The aim is to find the pressure at which the mean nearest-neighbour distance of GaIn2BN4 (Cm) reaches 1.8240 Å, within 0.0010 Å. This is determined with GFN1-xTB calculations in tblite. Runs are available at 0, 2, 4 and 6 GPa and at no intermediate or further settings.

The run at 0 GPa is the first and gives 1.8303 Å. So far the result is too high. From physics, pressure usually brings the atoms closer together. Accordingly, 2 GPa was run next, and it gave 1.8238 Å. Since this is close enough to 1.8240 Å, the search is complete.